The biaxial strain in the (0001) plane is sought at which ZnS (wurtzite) has a density of 3.984 g/cm³, within 0.009 g/cm³, using calculations with PET-OMat-S in UPET. Runs could be performed at -0.8, 0, +0.8 and +1.6 % and at no other settings.

The first run, at 0 %, gives 4.000 g/cm³.

It is known that stretching a crystal usually lowers its density. As the current value is too high, the next run uses +0.8 % and gives 3.956 g/cm³.

Between the neighbouring settings 0 % and +0.8 % the value passes through the target of 3.984 g/cm³, but neither result is within the tolerance. Of the two, 0 % comes closest, with 4.000 g/cm³. Interpolating linearly, the target would be reached near +0.29 %.